### The share of Zr replaced by Hf at which ZrSiS (P4/nmm) reaches a target mean nearest-neighbour distance

The mean nearest-neighbour distance of ZrSiS (P4/nmm) is to be brought to 2.6229 Å, within 0.0006 Å, by adjusting the share of Zr replaced by Hf. Each setting is calculated with RPBE using Quantum ESPRESSO 7.5. Calculations are available only at the following settings: 0, 25, 50, 75 and 100 %.

Starting at 50 %, the result is 2.6164 Å. This is too low, and one run does not show which way to move, so a second run is made at 100 %. It gives 2.6122 Å. That moved away from the target, so the search turns to 25 %, on the opposite side, which gives 2.6198 Å. Continuing in the same direction, the next run is made at 0 %, and gives 2.6233 Å. That is close enough to 2.6229 Å, and no further runs are made. In total four runs were needed. Interpolated between the runs, the setting for exactly 2.6229 Å is about 2.9 %.